Finding a chosen Fermi velocity among crystals of space group P4/mmm that contain platinum

The target is a Fermi velocity of 7.89 ×10⁵ m/s, within 0.20 ×10⁵ m/s. There are 10 crystals of space group P4/mmm that contain platinum to choose from. Candidates are calculated one by one, using r2SCAN in VASP. Before these calculations, the structures were relaxed. The method for that step was PBE.

Each candidate comes with a known mean atomic mass. The values are listed here.

```
candidate	mean atomic mass (u)
Al2PtRh	88
Mn2PdPt	103
Zn2PdPt	108
AlCuPt2	120
Pt3Ir	194
Pt2SiGe	123
PtW	189
NiPt2Ru	137
Al2CoPt	77
NiPt	127
```

The choice is guided by earlier results. In crystals of space group P4/mmm that contain platinum, the mean atomic mass and the Fermi velocity mostly move in opposite directions. A higher mean atomic mass points to a lower Fermi velocity.

1. First comes Al2PtRh. Its result is 6.29 ×10⁵ m/s.
2. This lies below the target. A lower mean atomic mass should help. Al2CoPt is taken next, with a mean atomic mass of 77 u. The result is 7.91 ×10⁵ m/s.

This is the crystal we were looking for.